Which biaxial strain in the (0001) plane gives Pb3TeSe2 (P-3m1) a density of 8.22 g/cm³, within 0.01 g/cm³? This is determined with r2SCAN in VASP. The settings open to calculation are -1.5, -0.75, 0, +0.75 and +1.5 %, and no others.

The first run, at −0.75 %, gives 8.16 g/cm³.

The value so far is too low. Since stretching a crystal usually lowers its density, the next run uses −1.5 %, which gives 8.22 g/cm³.

That is close enough to the target, so the search stops here.